# Selecting from crystals that contain selenium by density

Calculations with HSE06 in the unnamed code are used to search 9 crystals that contain selenium. The target is a density of 5.18 g/cm³, with a tolerance of 0.07 g/cm³. One candidate is calculated at a time. We already know the mean atomic mass of all candidates. It is listed below.

<table>
<tr><th>candidate</th><th>structure</th><th>mean atomic mass (u)</th></tr>
<tr><td>InCoAgSe3</td><td>Cm</td><td>86.42</td></tr>
<tr><td>TiSe2</td><td>rutile</td><td>68.60</td></tr>
<tr><td>AlWSe4</td><td>C2/m</td><td>87.78</td></tr>
<tr><td>ZnCd5Se6</td><td>C2</td><td>91.77</td></tr>
<tr><td>InAuSe2</td><td>R-3m</td><td>117.43</td></tr>
<tr><td>ZnCu2GeTeSe3</td><td>P1</td><td>78.70</td></tr>
<tr><td>MgAl4As4Se</td><td>R3m</td><td>51.09</td></tr>
<tr><td>CdCu2SnSe2S2</td><td>Fmm2</td><td>72.53</td></tr>
<tr><td>Cu2HgSiSeS3</td><td>Cm</td><td>66.36</td></tr>
</table>

Among crystals that contain selenium, a higher mean atomic mass mostly goes with a higher density. We use this to guide the search.

First, InAuSe2 is calculated. Its density is 8.81 g/cm³. This is too high. The next candidate should have a lower mean atomic mass. We take TiSe2, with a mean atomic mass of 68.60 u. It gives 5.06 g/cm³. The last two results define a straight line. It reaches the target at a mean atomic mass of about 70.16 u. Among those left, CdCu2SnSe2S2 is closest, at 72.53 u, and gives 5.21 g/cm³. This is the crystal we were looking for.